The density of Li12Mn4SO11 (Amm2) should reach 2.850 g/cm³, within 0.007 g/cm³. The biaxial strain in the (010) plane needed for this is found by PBEsol calculations in the unnamed code. Results can be obtained for 0, +1, +2 and +3 %, but not for intermediate or other settings.

At 0 %, the first run yields 2.896 g/cm³.
The value so far is too high. Since stretching a crystal usually lowers its density, the next setting is +1 %, which gives 2.850 g/cm³.
With the target of 2.850 g/cm³ met within tolerance, no further run is needed. The search took two runs.